## How the share of Zn replaced by Mg is chosen to give Zn5CdSe6 (P3m1) a wanted elastic constant C44

Here it is shown how the share of Zn replaced by Mg can be found at which the elastic constant C44 of Zn5CdSe6 (P3m1) equals 17.03 GPa to within 0.40 GPa. Each run is a calculation with LDA in the unnamed code. Calculations can be run only at the following settings: 0, 20, 60, 80 and 100 %.

First, the calculation is run at 60 %, giving 14.57 GPa. So far the value is too low. One run is not enough to show which way to go, so the calculation is repeated at 100 %, giving 13.87 GPa.

The last step went in the wrong direction, so the next run is made on the other side, at 20 %. It gives 17.30 GPa. The result is close enough to the target, 17.03 GPa, and no further runs are needed. In total, three runs were made. If the runs are interpolated, exactly 17.03 GPa would be reached at about 24.0 %.